The strain normal to the plane of GaInSe2 (I222) is to reach −0.723 %, within 0.100 %, by choice of the biaxial strain in the (001) plane. Runs use PET-MAD-S 1.6 in UPET 0.3.1. Calculations can be run at -2, -1, +1 and +2 % only.

Starting at +2 % gives −1.371 %.

So far the result is too low, and because a crystal that is stretched in a plane usually gets thinner across it, the search moves to −1 %: 0.716 %.

A linear estimate through the last two results gives about +1.1 %. Nearest available is +1 %: −0.697 %.

This is within the tolerance. The search is complete after three runs.